Matching a target lattice parameter a among crystals of space group R3m that contain phosphorus

The aim is to find, among 14 crystals of space group R3m that contain phosphorus, one with a lattice parameter a of 4.172 Å, give or take 0.020 Å. Candidates are calculated one by one with HSE06 in the unnamed code. The table below gives the known mean atomic mass of each candidate.

| candidate | mean atomic mass (u) |
|---|---|
| Ga5As2PN2 | 55.7 |
| InHgPSe | 106.3 |
| In5Sb3P2 | 100.1 |
| CdSnAsP | 84.3 |
| AlGa4P4N | 44.4 |
| Ga3In2P5 | 59.4 |
| In5As2PN2 | 78.3 |
| CuGePS | 49.8 |
| ZnSnAsP | 72.5 |
| Al2In3P5 | 55.3 |
| Al2Ga3SbP4 | 50.9 |
| Al5As2PN2 | 34.4 |
| Al5Sb3P2 | 56.2 |
| Ga5Sb3P2 | 77.6 |

Among crystals of space group R3m that contain phosphorus, a higher mean atomic mass has mostly gone with a larger lattice parameter a in earlier results. That is used here to pick candidates.

First up is Ga3In2P5, which gives 3.985 Å. Since the value falls short, we turn to Ga5Sb3P2, with a higher mean atomic mass of 77.6 u. The result is 4.153 Å. This crystal meets the target, so the search is done.